Screening crystals of space group I-4 that contain oxygen for a target band gap

The aim here is to find which of 9 crystals of space group I-4 that contain oxygen has a band gap of 7.5 eV within 0.2 eV, calculating the band gap with LDA in GPAW 26.7.0 for one candidate at a time. Known from earlier work, the mean nearest-neighbour distance of each candidate appears in the table below.

```
candidate	mean nearest-neighbour distance (Å)
BeSO4	1.496
GaPO4	1.594
BaMo2PbO8	1.894
YTaGe2O8	1.837
AlPO4	1.568
SrCaTaGaO6	2.063
LiAlGeO4	1.792
SiGeSn2O8	1.781
BPO4	1.468
```

Since earlier results for crystals of space group I-4 that contain oxygen mostly pair a larger mean nearest-neighbour distance with a smaller band gap, candidates were chosen with this in mind.

For GaPO4, the first candidate, the calculated band gap is 4.6 eV. The value is too low, which points to a crystal with a smaller mean nearest-neighbour distance, and BPO4, whose mean nearest-neighbour distance is 1.468 Å, yields 7.4 eV. The value is close enough to 7.5 eV to identify this crystal as the one sought, after two runs.